**A search among films that contain cobalt for a chosen net spin moment per atom**

Which of 9 films that contain cobalt has a net spin moment per atom of 0.27 μB, within 0.05 μB? To find out, the net spin moment per atom is calculated with r2SCAN in VASP 6.6.1 for one candidate at a time. The atomic positions and cell shapes had already been relaxed with PBE before the present calculations.

For each candidate, the density of states near the Fermi level is already known from earlier calculations, and we list it below.

```
candidate	crystal structure	film	DOS within 0.2 eV of the Fermi level (states/eV per atom)
Al2CoPt(110)	P4/mmm	8.5 Å	0.342
CoMoSi(110)	half-Heusler	3.9 Å	0.508
V3GaCo3Si2(110)	–	12 Å, Ga at the surface	0.365
FeCoNi2(110)	Pmm2	6.1 Å	0.897
AlCoCu(110)	half-Heusler	3.9 Å	0.554
Al2CoCuRu2(100)	Cmmm	6.2 Å	0.771
CoNiCuSn(010)	P2_1/m	4.3 Å	0.694
Co2Pd(11-20)	CdI2 type	6.6 Å	0.825
Co3Cu2(001)	Immm	6.3 Å	0.689
```

For films that contain cobalt, earlier results indicate that the net spin moment per atom is mostly larger where the density of states near the Fermi level is higher. The choice of candidates follows this trend. The first candidate is Co2Pd(11-20). Its net spin moment per atom is 1.41 μB. To bring the value down, the next candidate is V3GaCo3Si2(110), with a lower density of states near the Fermi level, namely 0.365 states/eV per atom. Its result is 0.31 μB. Since the result falls within the tolerance, the search ends with this crystal.